**A wanted lattice parameter a for NbO2 (rutile) by adjusting the pressure**

Calculations with revPBE in SIESTA are used to find the pressure at which the lattice parameter a of NbO2 (rutile) equals 4.9533 Å within 0.0020 Å. The choice is limited to 0, 2, 4, 6 and 8 GPa, since calculations are possible at these settings and at no others.

First, 0 GPa: the run gives 4.9841 Å. It is known that pressure usually shortens the lattice parameters. Because the current value is too high, the next run used 2 GPa and obtained 4.9703 Å. Drawing a straight line through the last two results puts the target near 4.5 GPa. The run at 4 GPa, the nearest setting, gives 4.9578 Å. That moved toward the target without reaching it, so the search goes on to 6 GPa, which gives 4.9456 Å. Between the adjacent settings 4 GPa and 6 GPa the result crosses 4.9533 Å, but neither lands within the tolerance, so no available setting fits. The nearest result is 4.9578 Å, from 4 GPa. A straight line through both results meets the target at roughly 4.7 GPa.

Taken together, the runs form the sequence shown in the table below, from first to last.

| pressure (GPa) | a (Å) |
|---|---|
| 0 | 4.9841 |
| 2 | 4.9703 |
| 4 | 4.9578 |
| 6 | 4.9456 |